### Volume per atom of Sn2Pb2TeSeS2 (Pmm2) as a function of biaxial strain in the (001) plane

The task is to find the biaxial strain in the (001) plane at which the volume per atom of Sn2Pb2TeSeS2 (Pmm2) reaches 30.55 Å³, within 0.07 Å³. PET-MAD-S 1.6 calculations in UPET 0.3.1 provide the answer. The setup permits calculations at 0, +1, +2 and +3 % and at no other settings.

A first calculation at +2 % returns 30.40 Å³. The current result is too low, and stretching a crystal usually gives it more volume. The search therefore tries +3 % next and obtains 30.73 Å³. The available settings do not include one that hits the target. Settings +2 % and +3 % are adjacent and their results enclose 30.55 Å³, but both miss the tolerance. Setting +2 % gives the closer value, 30.40 Å³. A straight line through the two results crosses the target at about +2.5 %.